# Screening crystals of space group P3 by band gap

Here we search among 8 crystals of space group P3 for one with a band gap of 4.569 eV, within 0.080 eV. Each candidate is calculated in turn with HSE06 in the unnamed code.

Each candidate comes with a known mean atomic mass, as listed below.

| candidate | mean atomic mass (u) |
|---|---|
| Ba2GaIn3O8 | 58.35 |
| Ba2Sc3GaO8 | 43.37 |
| Ba2ScAl3O8 | 37.75 |
| Ba2AlGa3O8 | 45.63 |
| Ba2Al3GaO8 | 39.52 |
| Ba2GaFe3O8 | 45.71 |
| Ba2Al3InO8 | 42.74 |
| Ba2Al3FeO8 | 38.53 |

Earlier results for crystals of space group P3 show that those with a higher mean atomic mass mostly have a smaller band gap, and we use this to guide the choice.

Our first choice is Ba2Al3FeO8. Its band gap is 4.802 eV. The result is above the target, so we pick a crystal with a higher mean atomic mass. Ba2Al3GaO8, at 39.52 u, gives 5.408 eV. The rule of thumb fails for Ba2Al3GaO8, whose result lies further from the target. So the mean atomic mass is not all that counts. We continue. To bring the result down, we choose Ba2GaFe3O8, whose mean atomic mass is higher at 45.71 u. The calculation gives 3.116 eV. From the last two results, a straight line reaches the target at a mean atomic mass of about 41.79 u. We take Ba2Al3InO8 (42.74 u), the nearest remaining candidate, and get 4.571 eV. This is the crystal we were looking for, and the search ends here.